For ScGeSb3S7 (P3m1), the question is which strain along [0001] under uniaxial stress gives a density of 4.30 g/cm³ within 0.01 g/cm³. Each run is an r2SCAN+rVV10 calculation in the unnamed code. The answer is limited to the computed settings, which are -3, -2, -1 and 0 %.

The search begins at 0 % with a result of 4.27 g/cm³. So far the value is too low. It is known that stretching a crystal usually lowers its density. Accordingly -1 % is tried next and yields 4.30 g/cm³. With this run the target of 4.30 g/cm³ is reached within the tolerance, after two runs in all.